## Finding the pressure that gives Co2PdRuGe2 (P-6m2) the wanted lattice parameter c

At which pressure does the lattice parameter c of Co2PdRuGe2 (P-6m2) reach 5.10 Å, within 0.01 Å? I ran PBE calculations in Quantum ESPRESSO to find out. For this check, the available settings are 0, 5, 10 and 20 GPa, so the answer has to come from one of those.

Starting at 0 GPa gives 5.20 Å. Pressure usually shortens the lattice parameters. Given that the value is too high, 5 GPa is the sensible next setting, and it gives 5.15 Å.

Drawing a straight line through the last two results puts the target near 10.0 GPa. I ran the nearest setting, 10 GPa, and got 5.10 Å. That meets the target of 5.10 Å within the tolerance. The search is finished.